We want the density of LiPb2BiO6 (R3) to come to 8.542 g/cm³, within 0.006 g/cm³, by changing the biaxial strain in the (0001) plane. Calculations with vdW-DF-C09 in SIESTA 5.4.2 show when it does. The choice is limited to -1.5, -1, -0.5 and 0 %, the only settings at which runs can be made.

At 0 %, the first result is 8.496 g/cm³. The current value is too low. Since stretching a crystal usually lowers its density, we choose -1 %, and the result is 8.583 g/cm³. A straight line through the last two runs reaches the target at about -0.53 %. The nearest available setting is -0.5 %, which gives 8.540 g/cm³. That is close enough to 8.542 g/cm³, so we stop.